**Search over biaxial strain in the (0001) plane for a target strain normal to the plane in Ga4C3 (R-3m)**

At which biaxial strain in the (0001) plane does the strain normal to the plane of Ga4C3 (R-3m) come to 0.40 %, to within 0.07 %? Calculations with HISS in the unnamed code are used to answer this. Calculations are available only at the following settings: -1.6, -0.8, +0.8 and +1.6 %.

The first run, at +1.6 %, gives -0.72 %. So far the result is too low. It is known that a crystal that is stretched in a plane usually gets thinner across it. The search therefore moves to -0.8 %, which yields 0.38 %. This value meets the target of 0.40 % within the tolerance, which concludes the search.